**The density of crystals of space group Imm2 that contain nitrogen: picking a crystal that meets a target**

Here is a search problem. Which of these 14 crystals of space group Imm2 that contain nitrogen has a density of 5.761 g/cm³ to within 0.200 g/cm³? We answer it with GPAW 26.7.0 at the r2SCAN level, one candidate after another. The candidates and their known mean atomic mass are as follows.

```
candidate   mean atomic mass (u)
Ti3MoN2                    44.59
In2B3N5                    33.21
TiV2W3N6                   65.44
AlIn2N3                    49.77
VWN2                       65.70
AlIn2P2N                   55.43
TiTaN2                     64.21
ZrHf3N4                    85.34
Ti2Mo2CN                   52.28
Hf2Nb3C2N3                 70.17
ZrHf2Ti2N5                 61.40
Hf2Al3C2N3                 50.40
TiTaNbN3                   60.62
ScAlInN3                   38.13
```

To choose the next candidate, we use a trend from earlier results for crystals of space group Imm2 that contain nitrogen: where the mean atomic mass is higher, the density is mostly higher too.

The first candidate is Hf2Al3C2N3. Its density comes out as 8.076 g/cm³. That's above the target. Next is ScAlInN3, whose mean atomic mass is lower at 38.13 u, and it gives 5.837 g/cm³. The result is close enough, so the search can stop here with this crystal.